At which biaxial strain in the (100) plane does Fe2CoRh (Cmmm) have a volume per atom of 12.846 Å³, to within 0.007 Å³? We address this with MACE-MPA-0 calculations in MACE. Runs were possible only at the settings 0, +0.5, +1 and +1.5 %.

The first run, at +1 %, gives 12.793 Å³. The result so far is too low. It is known that stretching a crystal usually gives it more volume. The next run therefore uses +1.5 %. It gives 12.842 Å³. The result is within the tolerance. No further runs are needed.